At which biaxial strain in the (0001) plane does the mean nearest-neighbour distance of Cd4TeSe2S (P3m1) reach 2.5820 Å, within 0.0020 Å? To answer this, we ran Stillinger-Weber calculations in LAMMPS 22 Jul 2025. Keep in mind that results exist only at -3, -1.5, 0, +1.5 and +3 %.

The first run, at +3 %, gives 2.6235 Å. So far the result is too high. We know that stretching a crystal usually moves its atoms apart, so the search moves to +1.5 %. That run gives 2.6168 Å. Right direction, too small a step. A run further along, at 0 %, comes out at 2.6083 Å. Drawing a straight line through the last two results puts the target near -4.6 %. The nearest setting we can use is -3 %, with a result of 2.5812 Å. This lands within the tolerance around the target of 2.5820 Å, so no further runs are needed.